Suppose an elastic constant C12 of 66.28 GPa is required, within 3.00 GPa. Which of 12 crystals that contain lead provides it? We calculate candidates one at a time, using SevenNet 0.13.0 with SevenNet-l3i5.

From earlier calculations we already have the volume per atom for every candidate:

\begin{tabular}{lrr}
\hline
candidate & structure & volume per atom (Å³) \\
\hline
InRePb2O6 & Fm-3m & 13.968 \\
IrPb & P6/mmm & 22.117 \\
CdHg2PbSe4 & P3m1 & 32.755 \\
NbPbO3 & cubic perovskite & 13.951 \\
Y6SnPb & P4/mmm & 28.848 \\
HfPbO3 & cubic perovskite & 14.354 \\
ZrPb3 & I4/mmm & 27.473 \\
Si4PbC5 & I-4 & 11.699 \\
Al2SnPbO6 & P-3m1 & 12.493 \\
Ge2SnPb & R3m & 31.176 \\
CdPbO3 & R32 & 14.630 \\
PbTe & rock salt & 35.411 \\
\hline
\end{tabular}

Earlier results for crystals that contain lead show that those with a larger volume per atom mostly have a lower elastic constant C12. This guides the choice of the next candidate.

The first candidate is Ge2SnPb, whose elastic constant C12 comes out as 39.91 GPa.

Too low, then. Next is IrPb, whose volume per atom of 22.117 Å³ is smaller, and it yields 111.38 GPa.

Drawing a straight line through the last two points suggests a volume per atom of roughly 27.834 Å³. We take ZrPb3, with 27.473 Å³, and obtain 80.14 GPa.

A straight line through the last two results puts the target at a volume per atom of about 29.849 Å³. Of the remaining candidates, Y6SnPb (28.848 Å³) comes nearest and gives 41.60 GPa.

Here the search ends without a result. By the rule that guided it and the outcome of the four runs, the wanted volume per atom lies between 27.473 Å³ and 28.848 Å³. Since none of the untried candidates falls in that interval, there is nothing left to compute. The closest value obtained was 80.14 GPa, for ZrPb3.